## Biaxial strain in the (0001) plane as a handle on the Fermi velocity of FeCuSe2 (P3m1)

Here's a search for the biaxial strain in the (0001) plane at which FeCuSe2 (P3m1) has a Fermi velocity of 2.131 ×10⁵ m/s (tolerance 0.020 ×10⁵ m/s). All runs are PBEsol, done in GPAW 26.7.0. The structures themselves come from an earlier relaxation with PBE, not with the method used here. Only -1.5, -0.75, 0, +0.75 and +1.5 % are available as settings for the runs, so intermediate values can't be checked directly.

First run: 0 %, giving 1.954 ×10⁵ m/s. That falls short of the target. To find the direction, the second run is at +1.5 %, giving 1.829 ×10⁵ m/s. Going by a straight line through the previous two points, the target should be near −2.12 %. At −1.5 %, the nearest setting on offer, the result is 2.139 ×10⁵ m/s. That sits within the tolerance of the target, so no further runs are needed. Total: three runs.